Among 9 crystals of space group P4mm that contain oxygen, I looked for one with a density of 9.52 g/cm³ to within 0.20 g/cm³. The calculations were done with r2SCAN in VASP, one candidate at a time.

We already know the mean atomic mass of all the candidates. They are listed here:

\begin{tabular}{lr}
\hline
candidate & mean atomic mass (u) \\
\hline
Mg2ZnCdO4 & 36.3 \\
HfPbO3 & 86.7 \\
BaSrTaSnO6 & 62.1 \\
Ba2TiSnO6 & 53.7 \\
BaCaZrTiO6 & 41.2 \\
MoTeO6 & 39.9 \\
PbTiO3 & 60.6 \\
Ti2GePbO6 & 47.2 \\
NbSnPb2O6 & 72.2 \\
\hline
\end{tabular}

The choice was guided by earlier results for crystals of space group P4mm that contain oxygen, where those with a higher mean atomic mass mostly had a higher density.

The first calculation, for MoTeO6, gave 4.91 g/cm³.

Since the result is below the target, I moved to a higher mean atomic mass and took NbSnPb2O6 (72.2 u), which gave 8.27 g/cm³.

The linear estimate from the last two results is a mean atomic mass of about 84.2 u. The remaining candidate nearest to that is HfPbO3, at 86.7 u, and it gave 10.19 g/cm³.

To answer your question: we did not find a match. The rule guiding the search, together with what we have computed, puts the mean atomic mass of the wanted crystal somewhere from 72.2 u to 86.7 u. None of the candidates we have not yet tried lies in that window. The nearest result was that of HfPbO3, with 10.19 g/cm³.